On the pressure at which CdSe (zinc blende) attains a set band gap

Target: a band gap of 1.571 eV for CdSe (zinc blende), within 0.008 eV, reached by adjusting the pressure. Each run is a GLLB-SC calculation in GPAW. Prior to these calculations, all structures had been relaxed with PBEsol. Runs can be performed at the following settings only: 0, 1, 2, 3 and 4 GPa.

At 1 GPa, the first result is 1.502 eV. This lies below the target. For a second point, the run at 3 GPa gives 1.585 eV.

The target lies between the results at 1 GPa and 3 GPa. Next, 2 GPa is run, between the two, giving 1.546 eV. No available setting satisfies the tolerance. 2 GPa and 3 GPa are neighbours whose results enclose 1.571 eV, but neither is close enough. 3 GPa is the closest, with 1.585 eV. Linear interpolation between them gives about 2.6 GPa.